Task: find the share of K replaced by Cs at which the longitudinal speed of sound of KH (rock salt) reaches 4.3 km/s, within 0.1 km/s. Calculations with PET-OMAD-S in UPET. Runs are available only at 0, 25, 75 and 100 %.

First run at 100 % gives 2.2 km/s. Result of the first run is below the target. That run already sat at the limit of the range, so the search can only move one way. 75 % gives 2.7 km/s. Continue further, to 25 %: 3.0 km/s. The last step helped but did not reach the target, so 0 % is next. It gives 4.3 km/s. 0 % gives 4.3 km/s, which meets the target of 4.3 km/s. Four runs in total.

Table of runs, in the sequence in which they were carried out:

| share replaced (%) | longitudinal speed of sound (km/s) |
|---|---|
| 100 | 2.2 |
| 75 | 2.7 |
| 25 | 3.0 |
| 0 | 4.3 |